The question was at which strain along [100] under uniaxial stress the minimum direct gap of MgZnCd2Se4 (Amm2) reached 1.525 eV, within 0.006 eV. It was answered with r2SCAN calculations in GPAW. Before these calculations, all structures had been relaxed with PBEsol. Runs were available for -3.6, -2.4, -1.2 and 0 %, and only for these.

At 0 %, the starting point, the result was 1.601 eV.
The first run used a setting at one end of the range and gave a value that was too high. The search therefore moved to the only side left and tried -2.4 %, which gave 1.522 eV.
The search ended here, since the result was within the tolerance.